The task in this entry is to find the strain along [001] under uniaxial stress at which the band gap of SiC (zinc blende) comes to 2.13 eV, with a tolerance of 0.01 eV. I use G0W0@LDA in ABINIT 10.8.3. The structures used here had been relaxed beforehand with PBE, not with the method of the calculations themselves. Calculations can be done at -1.5, -1, -0.5 and 0 % and at no other settings.

At 0 % the result is 2.26 eV. The first run used a setting at one end of the available range, and its result was too high. Only the settings on one side of it are left, so I run −0.5 % next. It gives 2.19 eV. A linear estimate from the last two runs puts the target near −0.93 %. I run at −1 %, the closest available setting, and get 2.13 eV. This is within the tolerance, so I stop here.